The aim was to find the strain along [11-20] under uniaxial stress at which the density of HfTi2Nb2N5 (R3m) reached 8.463 g/cm³ within 0.008 g/cm³. This was determined from r2SCAN calculations in VASP. The grid of settings comprised -3, -2, -1 and 0 % only.

The first run, at 0 %, gave 8.442 g/cm³. The result was too low. It is known that stretching a crystal usually lowers its density. The search therefore moved to -2 %, and this run gave 8.517 g/cm³. A linear estimate from the last two runs placed the target near -0.6 %, so the next run was made at -1 %, the closest available setting. It gave 8.480 g/cm³. Although the target of 8.463 g/cm³ fell between the results of the adjacent settings -1 % and 0 %, neither was within the tolerance. The nearest result was 8.480 g/cm³, obtained with -1 %. Interpolating linearly gave an estimate of about -0.6 % for the target.